Finding the biaxial strain in the (001) plane at which La2AlFeO6 (C2/m) reaches a chosen band gap

Here the aim is to adjust the biaxial strain in the (001) plane until the band gap of La2AlFeO6 (C2/m) comes within 0.010 eV of 0.677 eV. Each run is a calculation with PBE in GPAW. It should be kept in mind that runs are possible at -1.2, 0, +1.2 and +2.4 % and at no other settings.

The first run, at 0 %, gives 0.603 eV.

The result falls short of the target. With only one point, the right direction is unknown, so a second calculation follows at +2.4 %. It gives 0.738 eV.

The last two runs define a straight line, which crosses the target at approximately +1.3 %. At the nearest available setting, +1.2 %, we obtain 0.674 eV.

This lies within the tolerance, and we stop the search at this point.